Calculations with PBEsol, run in VASP, are used to find the pressure at which TiAl3 (I4/mmm) has a volume per atom of 14.83 Å³ to within 0.04 Å³. The choice of setting is confined to 0, 1.5, 3 and 6 GPa.

The first run, at 0 GPa, gives 15.57 Å³.

3 GPa is chosen next because the value is too high and pressure lowers the volume per atom. It gives 15.18 Å³.

The straight line through the two most recent runs meets the target at about 5.7 GPa. At 6 GPa, the nearest setting, the result is 14.83 Å³.

That meets the target of 14.83 Å³ within the tolerance, and the search stops after three runs.